**Search among crystals that contain magnesium for a given elastic constant C33**

Among 9 crystals that contain magnesium, the search is for one with an elastic constant C33 of 177.04 GPa within 4.00 GPa, using PET-OMAD-S calculations in UPET 0.3.1, one candidate at a time.

The table below lists the mean nearest-neighbour distance for each candidate, taken from earlier calculations.

```
candidate   structure  mean nearest-neighbour distance (Å)
Mg4PI5          P-62m                                2.673
CaMgW2O8          I-4                                1.891
Mg2ZnCuS4        P4mm                                2.458
MgZnSeS          P3m1                                2.418
Mg2ZnAsP         P3m1                                2.560
MgB2           P6/mmm                                2.009
MgBe3           P-6m2                                2.346
MgPb3S4          R-3m                                2.830
Mg3Cd3Se5S       P3m1                                2.562
```

Guiding the choice is a trend seen in earlier results for crystals that contain magnesium, where a larger mean nearest-neighbour distance mostly goes with a lower elastic constant C33.

1. Starting with Mg4PI5, the calculation gives 55.45 GPa.
2. Since the result is below the target, the next candidate has a smaller mean nearest-neighbour distance. The choice is MgBe3 (2.346 Å), which gives 175.69 GPa.

Thus the crystal being looked for is found after two runs.